### Selecting one of the crystals of space group P3m1 that contain nitrogen by its density

Which of 9 crystals of space group P3m1 that contain nitrogen reaches a density of 4.2 g/cm³, within 0.2 g/cm³? To answer this, I computed the density of one candidate at a time with PBE in the unnamed plane-wave code. The candidates and their known mean atomic masses are shown in the table below.

```
candidate   mean atomic mass (u)
MgSnN2                      42.8
ZrTa2NbN4                   75.3
TaCr2MoCN3                  54.4
AlSbAsN                     59.4
ScAl2InN4                   33.7
Zr2NbW3N6                   75.9
MgGeN2                      31.2
ZrHfNbN3                    67.4
MgSiN2                      20.1
```

Earlier results for crystals of space group P3m1 that contain nitrogen show that those with a higher mean atomic mass mostly have a higher density. I used this trend to guide the choice of candidates. The first candidate was MgSiN2, for which I obtained a density of 3.0 g/cm³. The value falls short of the target. I therefore chose a candidate with a higher mean atomic mass, namely MgGeN2 (31.2 u), and obtained 4.2 g/cm³. This matches the target of 4.2 g/cm³ within the tolerance, so the search ended here after two runs.